We look for the strain along [0001] under uniaxial stress that gives Si3Ge5Sn2 (R3m) a transverse strain of 0.215 %, within 0.040 %. Each run is a GFN1-xTB calculation in tblite. Runs were possible at a fixed set of settings only. These were -1.5, -0.75, +0.75 and +1.5 %.

We start at -1.5 %. The result is 0.409 %. The search tries -0.75 % next and gets 0.204 %. The reason for this choice is simple. The value was too high, and a crystal that is stretched in one direction usually shrinks across it. That meets the target of 0.215 %, so the search is over. Between the runs, interpolation places the exact target of 0.215 % at around -0.790 %.